Calculations with GPAW 26.7.0 at the PBE level were carried out candidate by candidate to find which of 13 films that contain aluminium has a maximum atomic spin moment of 0.85 μB within 0.10 μB. Structural relaxation preceded these calculations and was done with PBEsol.

From earlier calculations, the density of states near the Fermi level is available for all candidates. These values are listed below.

\begin{tabular}{lrrr}
\hline
candidate & crystal structure & film & DOS within 0.2 eV of the Fermi level (states/eV per atom) \\
\hline
Al2CoCu3(11-20) & R-3m & 3.9 Å & 0.81 \\
TiAlCuIr(110) & – & 8 Å, Ti at the surface & 0.62 \\
Mn2AlAu(110) & Pmmm & 4.5 Å & 0.92 \\
MnAlGe(100) & P4/nmm & 7.7 Å & 0.63 \\
AlCo3(111) & Cu3Au type & 8.1 Å & 1.33 \\
MnAlGaCo(110) & – & 8 Å, Ga at the surface & 0.78 \\
Al2Co3Cu3(10-10) & R-3m & 4.7 Å & 0.76 \\
AlFeCo2(110) & Heusler & 8.0 Å & 0.68 \\
MnAl2FeSn2(001) & P-4m2 & 12.0 Å & 0.60 \\
Al2Fe3Co5(110) & – & 10 Å, Al at the surface & 0.61 \\
Al2CoAg(110) & P4/mmm & 8.1 Å & 0.49 \\
Al2CoCu(110) & – & 10 Å, Al at the surface & 0.48 \\
Mg2TiAl3Cu2(001) & – & 14 Å, Ti at the surface & 0.53 \\
\hline
\end{tabular}

The choice among the candidates is guided by earlier results for films that contain aluminium, in which a higher density of states near the Fermi level mostly came with a larger maximum atomic spin moment.

1. Calculated first, AlCo3(111) has a maximum atomic spin moment of 1.54 μB.
2. Being too high, this led us to a candidate with a lower density of states near the Fermi level, namely Mn2AlAu(110) (0.92 states/eV per atom), for which the calculation gives 3.45 μB.
3. The result for Mn2AlAu(110) runs counter to the rule of thumb and lies further from the target, so the density of states near the Fermi level does not settle the matter by itself. As the result is too high, Al2CoCu(110) was taken next because of its lower density of states near the Fermi level, 0.48 states/eV per atom, and it gives 0.48 μB.
4. A linear estimate from the last two results places the target near a density of states near the Fermi level of 0.53 states/eV per atom. The closest remaining candidate is Mg2TiAl3Cu2(001), with 0.53 states/eV per atom. It gives 0.86 μB.

With this result, the search has found the crystal it was looking for, after four runs.